The aim is to find the pressure that brings the lattice parameter c of Ba3MgNb2O9 (P-3m1) to 6.966 Å, within a tolerance of 0.007 Å. The calculations are carried out with PBEsol in Quantum ESPRESSO. Only the settings 0, 2.5, 5, 7.5 and 10 GPa were available for the calculations.

Starting at 0 GPa, the calculation yielded 7.071 Å. Since the value so far is too high and pressure usually shortens the lattice parameters, the search continued with 5 GPa. This run gave 6.996 Å. According to a linear estimate based on the last two runs, the target lies at about 7.0 GPa. The nearest possible setting is 7.5 GPa, and it gave 6.962 Å. This result falls within the accepted tolerance around the target of 6.966 Å. No further setting was tested.

All runs mentioned so far are summarised below, in the order they were made.

```
pressure (GPa)  c (Å)
0               7.071
5               6.996
7.5             6.962
```